A target minimum direct gap in films that contain tin

Out of 11 films that contain tin, we want the one with a minimum direct gap of 1.504 eV, give or take 0.040 eV. Each candidate gets its own PBEsol run in VASP 6.6.1. We already know the mean nearest-neighbour distance of each candidate from earlier calculations. Here they are.

```
candidate           crystal structure                     film  mean nearest-neighbour distance (Å)
Sn2SbBr(11-20)                  P-6m2                    4.3 Å                               2.9061
Sn2Sb2Te5(010)                     Cm                   12.4 Å                               2.8996
GeSnSb2Te3Se2(010)                 Cm                    5.9 Å                               2.6858
Mg10Zn3Sn2O15(100)                  –  13 Å, Sn at the surface                               2.0337
SnPb4Se5(100)                  I4/mmm                    4.3 Å                               2.8029
SnS(110)                         Pnma                    3.8 Å                               2.6029
MgSnO2(010)                    P2_1/m                    7.0 Å                               2.0225
GeSnO4(001)                    I4_1/a                    5.4 Å                               1.8368
SrSnS2(110)                         –   8 Å, Sn at the surface                               2.7661
SnPbTeSe(11-20)                   R3m                    6.6 Å                               2.7966
SnS2(110)                       I-42d                   12.2 Å                               2.3623
```

In films that contain tin, earlier results link the two the other way round. A larger mean nearest-neighbour distance mostly means a smaller minimum direct gap. We let that steer the choice.

First candidate: SnS(110). Result: 0.987 eV. That's below the target. We go for a smaller mean nearest-neighbour distance: Mg10Zn3Sn2O15(100), with 2.0337 Å. Result: 1.161 eV. Below target. Next is GeSnO4(001), whose mean nearest-neighbour distance is smaller, at 1.8368 Å. We get 1.474 eV. So this is the crystal we were looking for.